# Which biaxial strain in the (001) plane gives the target isotopically pure lattice thermal conductivity at 300 K in SnO2 (rutile)

Runs in UPET with PET-OMat-S are used to find the biaxial strain in the (001) plane at which the isotopically pure lattice thermal conductivity at 300 K of SnO2 (rutile) comes to 23.22 W/(m K), to within 0.70 W/(m K). No setting other than 0, +1.5, +3 and +4.5 % can be run.

A first run is made at 0 %. It gives 36.66 W/(m K). The first run used the setting at one end of the range, and its value was too high. Only settings on one side remain, so +3 % is next. It gives 29.73 W/(m K).

On a linear estimate the target lies at about +5.8 %. The nearest setting that can be used is +4.5 %. It gives 22.94 W/(m K). This lies close enough to the target of 23.22 W/(m K), and the search stops after three runs.